Determination of the strain along [0001] under uniaxial stress at which Zn3Cd2Se2S3 (R3m) attains a specified minimum direct gap

At which strain along [0001] under uniaxial stress does the minimum direct gap of Zn3Cd2Se2S3 (R3m) come to 2.84 eV, to within 0.01 eV? This is answered here by PBE0 calculations using VASP. All crystal structures had first been relaxed with PBEsol before the values were calculated. The available settings are restricted to 0, +0.8, +1.6 and +2.4 %.

The first run, at +1.6 %, gives 2.87 eV. This is too high. Since one run does not show which direction to take, a second run is made at +0.8 %, giving 2.93 eV. The change moved the value away from the target. A run on the other side, at +2.4 %, gives 2.82 eV. The search ends without a suitable setting. The neighbouring settings +1.6 % and +2.4 % give results on either side of the target, 2.84 eV, and both lie outside the tolerance. The nearest result, 2.82 eV, belongs to +2.4 %. Linear interpolation places the target at about +2.08 %.